Which of these 13 crystals of three elements has a band gap of 1.15 eV, within 0.10 eV? I calculated the band gap with v2-sregTM in VASP, one candidate at a time. I used structures that had already been relaxed with HSE06. The candidates, with their known mean atomic mass:

| candidate | mean atomic mass (u) |
|---|---|
| BaMoO4 (I4_1/a) | 50 |
| TiSiO4 (F-43m) | 23 |
| BaZrO3 (I4/mcm) | 55 |
| CaCu2Te2 (P-3m1) | 84 |
| V2Zn2O7 (C2/m) | 31 |
| HfSiO4 (F-43m) | 45 |
| ZrTiO4 (I-4m2) | 34 |
| Ga2In3P5 (I-4m2) | 64 |
| MgSiAs2 (I-42d) | 51 |
| Y2C3N6 (C2/m) | 27 |
| SrW2O6 (C2/m) | 61 |
| CaCu2S2 (P-3m1) | 46 |
| ZrSnO4 (I-4m2) | 46 |

Among crystals of three elements, a higher mean atomic mass has mostly gone with a smaller band gap in earlier results, so I let that guide which candidate to try.

First candidate: BaMoO4, with 4.36 eV. Too high. I moved to CaCu2Te2, whose mean atomic mass is higher at 84 u, and got 1.18 eV. That matches the target of 1.15 eV within the tolerance, so this crystal is the one, found after two runs.